## Matching the birefringence of MgSe (rock salt) to a target by changing the biaxial strain in the (001) plane

Calculations with PBEsol in Quantum ESPRESSO 7.5 are used to find at which biaxial strain in the (001) plane the birefringence of MgSe (rock salt) comes to -0.007, within 0.002. Runs are possible only at -1.2, 0, +1.2 and +2.4 %.

We start at 0 %. The result is 0.000.

Too high. A second run at +1.2 % is needed to see the trend. It gives -0.012.

The search ends without a match. The target of -0.007 sits between the results for 0 % and +1.2 %. These settings are adjacent, and neither result is close enough. The best is +1.2 %, giving -0.012. Interpolating linearly gives an estimate of about +0.7 %.